We searched for the pressure at which the lattice parameter c of RuAs2 (Pnnm) equals 2.89 Å to within 0.01 Å. All runs used PBE as implemented in CP2K 2026.2. The calculations are limited to 0, 4, 8 and 16 GPa.

The starting point was 0 GPa, which gave 3.02 Å. So far the result is too high. It is known that pressure usually shortens the lattice parameters. The search therefore moves to 8 GPa. There the value is 2.95 Å. The last two runs define a straight line that meets the target at roughly 14.9 GPa. The nearest setting we could use was 16 GPa, and it gave 2.90 Å. This lies within the tolerance of the target value. No further runs are needed.